This entry tracks a search for the share of Pb replaced by Sn that brings the Debye temperature of PbTe (rock salt) to 170 K, within 2 K, using PET-OMAD-S calculations in UPET. Bear in mind that we can only look at 0, 25, 50, 75 and 100 %, since those are the settings for which runs can be done here.

The first run, at 100 %, gives 192 K. The first run sat at one end of the available settings and its value came out too high. That leaves only the settings on one side, so the next run uses 50 %, which gives 175 K. A straight-line estimate through the last two runs lands at about 35 %. Since 25 % is the nearest available setting, that was run next, giving 169 K. The search is finished: the result lies within the tolerance, reached in three runs.

For reference, here are the runs from this entry in the order in which they were done.

| share replaced (%) | elastic Debye temperature (K) |
|---|---|
| 100 | 192 |
| 50 | 175 |
| 25 | 169 |